This entry determines, by LDA calculations in GPAW 26.7.0, the biaxial strain in the (001) plane at which Pb4Bi4Te5Se5 (Pm) attains a minimum direct gap of 0.419 eV within 0.008 eV. Before these calculations I relaxed the crystal structures with a different method, r2SCAN+rVV10. Only the settings 0, +0.8, +1.6 and +2.4 % are open to calculation.

A first calculation at 0 % yields 0.517 eV. I began at an extreme setting, and the value came out too high. That leaves the settings on a single side, and of these I take +1.6 % next. The result is 0.414 eV. This meets the target of 0.419 eV within the tolerance, so no further run is needed.